This search runs through 15 crystals that contain zinc to find a band gap of 0.97 eV, allowing 0.20 eV. Calculations with HSEsol in the unnamed plane-wave code are done for one crystal at a time. Relaxation of the structures was done separately, with PBEsol, before the present calculations.

For all candidates, the mean atomic mass is known in advance. The values are as follows.

\begin{tabular}{lrr}
\hline
candidate & structure & mean atomic mass (u) \\
\hline
ZnCdSn2O4 & P4/mmm & 59.90 \\
InGaZnO4 & R3m & 44.85 \\
Zn3BN3 & P4/mmm & 35.57 \\
Mg3Zn2S5 & I4/mmm & 36.40 \\
Mg3ZnO4 & R-3m & 25.29 \\
Mn2ZnO4 & I4\_1/a & 34.18 \\
Zn6TeSe3S2 & P2 & 68.41 \\
K2ZnHgAs2 & P-6m2 & 82.33 \\
Zn5CdO6 & P3m1 & 44.61 \\
ZnCdCu2O4 & P4/mmm & 46.11 \\
ZnCoPb2S4 & P4/mmm & 83.37 \\
Zn3HgTeS3 & Cm & 77.56 \\
Zn3P2 & P4\_2/nmc & 51.62 \\
MgZn3O4 & P4/mmm & 35.56 \\
Mg3ZnO4 & P4/mmm & 25.29 \\
\hline
\end{tabular}

In earlier results for crystals that contain zinc, the mean atomic mass and the band gap mostly move in opposite directions: a higher mean atomic mass comes with a smaller band gap. The search uses this.

Starting with MgZn3O4, the result is 3.05 eV.

Since the value is too high, the search moves to a higher mean atomic mass. ZnCdSn2O4, with 59.90 u, gives 0.00 eV.

A straight line through the two most recent points reaches the target at a mean atomic mass of roughly 52.16 u. The nearest candidate left is Zn3P2, at 51.62 u, and its result is 1.07 eV.

This is the crystal sought. The search ends after three runs.